A density of 5.663 g/cm³, within 0.050 g/cm³, is targeted for YB2 (P6/mmm) by varying the share of Y replaced by Zr. All runs were made in UPET 0.3.1 with PET-OMAD-S. The available settings are limited to 0, 25, 50, 75 and 100 %.

The first run, at 75 %, gives 5.936 g/cm³.

The value is above the target. Since a single run does not show which way to go, a second one was made at 100 %, giving 6.198 g/cm³.

The linear estimate based on the last two points is about 49 %. Since 50 % is the nearest setting that can be used, it was run next and yields 5.679 g/cm³.

The result is close enough to the target of 5.663 g/cm³, and three runs were needed in total.